Selecting from films that contain silver by surface energy

Among 10 films that contain silver, the search looks for a surface energy of 1.109 J/m², within 0.010 J/m². Each candidate is calculated in turn with EAM in LAMMPS.

Candidates and their mean nearest-neighbour distance, known from earlier calculations:

```
candidate        crystal structure   film  mean nearest-neighbour distance (Å)
AlAg3(100)                    Pmmn  9.2 Å                                 2.83
AlCu2Ag2(11-20)                R3m  7.0 Å                                 2.62
AgAu2Pt3(100)                   C2  7.0 Å                                 2.70
AgAu3Pd2(100)                 C2/m  6.9 Å                                 2.76
CoAg(11-20)                WC type  8.0 Å                                 2.54
Ni2AgAu(010)                  C2/m  8.3 Å                                 2.57
Al3Ag(010)                    C2/m  4.4 Å                                 2.75
Ag3Pt(111)              Cu3Au type  4.6 Å                                 2.68
AlCuAg(11-20)                 P3m1  7.0 Å                                 2.62
AgAuPt2(010)                  C2/m  5.6 Å                                 2.63
```

Earlier results for films that contain silver show that those with a larger mean nearest-neighbour distance mostly have a lower surface energy. This guides the choice here. The search starts with Al3Ag(010), which gives 1.162 J/m². The result exceeds the target, so the search moves to a larger mean nearest-neighbour distance: AgAu3Pd2(100) (2.76 Å) yields 1.104 J/m². That matches the target of 1.109 J/m², so this is the crystal sought. The search ends after two runs.